### Which pressure gives CdSe (zinc blende) the mean nearest-neighbour distance we want?

At which pressure does the mean nearest-neighbour distance of CdSe (zinc blende) reach 2.6012 Å, within 0.0030 Å? We answer this with LDA calculations in CP2K. You can only run the calculation at the following settings: 0, 1, 2, 3 and 4 GPa.

We start at 2 GPa and get 2.5866 Å. The current value is too low. We know that pressure usually brings the atoms closer together. That points to 0 GPa as the next setting, and it gives 2.6151 Å. A linear estimate based on the last two runs points to about 1.0 GPa. We take the nearest available setting, 1 GPa, which gives 2.6003 Å. This lies within the tolerance of the target, so no further runs are needed.